# Effective electron mass among crystals of four elements

Among 13 crystals of four elements, find one with an effective electron mass of 0.37 mₑ to within 0.04 mₑ. Each candidate needs its own revPBE calculation in GPAW. Earlier calculations give the minimum direct gap of each candidate. They are listed below.

```
candidate  structure  minimum direct gap (eV)
Li2TaPO6          R3                    3.780
ScAl2GaO6         R3                    4.069
LaLuAl2O6        R32                    4.921
K2NaYF6        Fm-3m                    6.376
Al2GaInO6         R3                    3.006
YAl2GaN4        P3m1                    2.392
MgZn2SeS2       P3m1                    1.632
ScAl2GaN4       P3m1                    2.925
CaHfAl2O6     P4/mmm                    2.871
BaHfAl2O6     P4/mmm                    2.520
MgPb2SeS2       Immm                    1.426
Al2GaInN4       P3m1                    1.130
Li2TaSbO6         R3                    3.359
```

Earlier results for crystals of four elements show a pattern. Those with a larger minimum direct gap mostly have a larger effective electron mass. This guides our choice.

We begin with BaHfAl2O6. It gives 0.58 mₑ. Too high. The next candidate should have a smaller minimum direct gap. We take MgZn2SeS2 (1.632 eV), which gives 0.17 mₑ. The last two results, joined by a straight line, point to a minimum direct gap of roughly 2.065 eV. Next: YAl2GaN4 (2.392 eV), result 0.24 mₑ. After three runs, the search stops without finding the crystal. The results and the guiding rule point to a minimum direct gap between 2.392 eV and 2.520 eV. No candidate left untried lies in that interval. The nearest was YAl2GaN4, with 0.24 mₑ.